## Finding the strain along [100] under uniaxial stress at which Sr2TiTaO6 (P4/mmm) reaches a target volume per atom

Here the task is to tune the strain along [100] under uniaxial stress until the volume per atom of Sr2TiTaO6 (P4/mmm) is 12.46 Å³, within 0.02 Å³. The runs are done with WC in SIESTA. The available runs cover -3, -1.5, 0, +1.5 and +3 %, and no other settings.

Our first run is at +1.5 %. The result is 12.63 Å³.

So far the value is too high. Since stretching a crystal usually gives it more volume, the next run uses 0 %, which gives 12.51 Å³.

The direction was right, the step too small. At -3 %, further along, the result is 12.29 Å³.

Since the results at -3 % and 0 % bracket the target, we try -1.5 %, which lies between them, and get 12.40 Å³.

The search ends without a match. The target of 12.46 Å³ lies between the results for -1.5 % and 0 %, which are neighbours among the available settings, and both miss the tolerance. Of the two, 0 % comes closest with 12.51 Å³. Drawing a straight line between them puts the target at about -0.7 %.